**Which of the crystals that contain gadolinium has the wanted net spin moment per atom?**

Here the question is which of 12 crystals that contain gadolinium has a net spin moment per atom of 1.978 μB, within 0.080 μB. To answer it, I calculate the net spin moment per atom with PBEsol in VASP 6.6.1, one crystal at a time. The table shows the mean nearest-neighbour distance of the candidates, taken from earlier calculations.

```
candidate  structure  mean nearest-neighbour distance (Å)
GdMgNi4        F-43m                               2.5723
Gd2AuSn4       P-4m2                               2.9465
Gd2AuAs4       P-4m2                               2.7271
Gd2O3          P-4m2                               2.2863
LaGd2YO6        P3m1                               2.3180
Gd2AlGaO6       C2/m                               1.9980
GdScSi4        I-4m2                               2.5218
BaGdSi4         Immm                               2.6450
GdGa       CsCl type                               3.0754
GdGa3O6           R3                               1.9719
GdYH2O4           Pm                               1.6214
GdYP2           R-3m                               2.8117
```

Among crystals that contain gadolinium, a larger mean nearest-neighbour distance mostly goes with a larger net spin moment per atom, as earlier results show. This tells me which candidate to try. I begin the search with GdYP2 and obtain a net spin moment per atom of 1.741 μB. That is too low, so I turn to a crystal with a larger mean nearest-neighbour distance: Gd2AuSn4, whose mean nearest-neighbour distance is 2.9465 Å. It gives 2.003 μB. With this crystal I have found the one with 1.978 μB, after two runs in all.